This section searches for the share of B replaced by Ga at which BAs (wurtzite) has a band gap of 1.048 eV, within 0.040 eV. The runs use PBEsol in CP2K. At present, the runs are limited to 0, 33.3, 66.7 and 100 %.

First, at 100 %: 0.248 eV. A first run at the edge of the range gave a value that was too low. Because settings remain on one side only, 33.3 % is tried next. It gives 0.796 eV. By a linear estimate from the last two runs, the target lies at about 3 %. Running at 0 %, the nearest available setting, gives 1.022 eV. That result is close enough to 1.048 eV, and the search stops after three runs.